The pressure at which the mean nearest-neighbour distance of TiV3O8 (P2/m) attains 1.892 Å, to within 0.002 Å, is to be determined. For this purpose, calculations are carried out with PBEsol using VASP. The settings open to calculation are restricted to 0, 5, 10 and 15 GPa.

The starting point is 0 GPa, for which 1.903 Å is found. The value obtained so far is too high. Since pressure usually brings the atoms closer together, the next run is made at 10 GPa, which gives 1.880 Å. A straight line drawn through the last two points meets the target at about 4.8 GPa. The next run is carried out at the nearest available setting, 5 GPa, with the result 1.891 Å. The tolerance is thereby met, and no further runs are needed.

All runs described in the preceding paragraphs are collected in the following table, in the order in which they were performed.

| pressure (GPa) | mean nearest-neighbour distance (Å) |
|---|---|
| 0 | 1.903 |
| 10 | 1.880 |
| 5 | 1.891 |